At which biaxial strain in the (0001) plane does the minimum direct gap of ZnGeO3 (R-3) reach 3.48 eV, to within 0.03 eV? Calculations with r2SCAN+SOC in the unnamed code can answer that. These values rest on structures that had already been relaxed with a different method, r2SCAN. The calculations can only be run at a fixed set of settings: -2.4, -1.2, 0, +1.2 and +2.4 %.

The search opens at 0 %, with a result of 3.36 eV. That is too low, and one run does not show which way to go, so a second run is made at -2.4 %. It gives 3.62 eV.

A straight line through the last two runs reaches the target at about -1.1 %. The nearest available setting is -1.2 %, which gives 3.50 eV. That meets the target within the tolerance, so no further runs are needed.